This entry searches 9 crystals of two elements for one with a Young's modulus of 80 GPa, within 6 GPa. Each candidate is calculated in turn with SevenNet-0 in SevenNet 0.13.0.

Earlier calculations already give the mean nearest-neighbour distance for every candidate, as listed here.

<table>
<tr><th>candidate</th><th>structure</th><th>mean nearest-neighbour distance (Å)</th></tr>
<tr><td>InBi2</td><td>P6/mmm</td><td>3.2985</td></tr>
<tr><td>TaW6</td><td>Fmmm</td><td>2.7304</td></tr>
<tr><td>ScTe</td><td>NiAs type</td><td>2.9485</td></tr>
<tr><td>Ga2O3</td><td>R-3c</td><td>1.9510</td></tr>
<tr><td>Al2Co</td><td>CdI2 type</td><td>2.4377</td></tr>
<tr><td>TiC</td><td>rock salt</td><td>2.1676</td></tr>
<tr><td>YIr</td><td>CsCl type</td><td>2.9771</td></tr>
<tr><td>GeO2</td><td>C2/m</td><td>1.9150</td></tr>
<tr><td>CdFe</td><td>P6/mmm</td><td>2.6812</td></tr>
</table>

In earlier results for crystals of two elements, the ones with a larger mean nearest-neighbour distance mostly had a lower Young's modulus. This serves as a guide for the search.

The first crystal calculated is InBi2. Its Young's modulus is 10 GPa. That is too low, so the next candidate has a smaller mean nearest-neighbour distance: YIr, with 2.9771 Å. It gives 83 GPa. This crystal is within the tolerance, and the search is complete.